# Searching crystals that contain selenium for a given volume per atom

The question now is which of 9 crystals that contain selenium has a volume per atom of 24.43 Å³, to within 0.50 Å³. I calculate the volume per atom with revPBE in VASP, one candidate at a time. I already know the mean atomic mass of all candidates. Here it is:

```
candidate     structure  mean atomic mass (u)
PbSe          rock salt                143.09
CdSe        zinc blende                 95.69
NaBe2Se2          P-6m2                 39.79
SnSe          rock salt                 98.84
Li2Se      antifluorite                 30.95
Sn3Se        Cu3Au type                108.78
TaSbSe           P4/mmm                127.23
Sn3Se         ReO3 type                108.78
CsSe2N             R-3m                 76.21
```

Within crystals that contain selenium, earlier results point to a trend: the mean atomic mass and the volume per atom mostly increase together. I choose the next candidate with this in mind.

Starting with Li2Se, I get 18.68 Å³.

Too low, then. I move to NaBe2Se2, whose mean atomic mass is higher at 39.79 u, and get 19.30 Å³.

Since the value lies below the target, I choose a crystal with a higher mean atomic mass. This is CsSe2N (76.21 u), which gives 25.31 Å³.

This is where the search ends without a match. The rule and the results both point to a mean atomic mass between 39.79 u and 76.21 u, and no untried candidate has one there. The nearest result belongs to CsSe2N, at 25.31 Å³.